The biaxial strain in the (0001) plane at which the mean nearest-neighbour distance of Ti2InC (P6_3/mmc) equals 2.357 Å within 0.001 Å is sought. Calculations are carried out with r2SCAN in the unnamed code. The available settings are limited to -1, 0, +1 and +2 %, and no runs are possible at other values.

A first calculation at −1 % yields 2.338 Å. The value obtained so far is too low. Since stretching a crystal usually moves its atoms apart, the next run is made with +1 %, which gives 2.357 Å. The target is thereby met within the tolerance, so no further runs are made.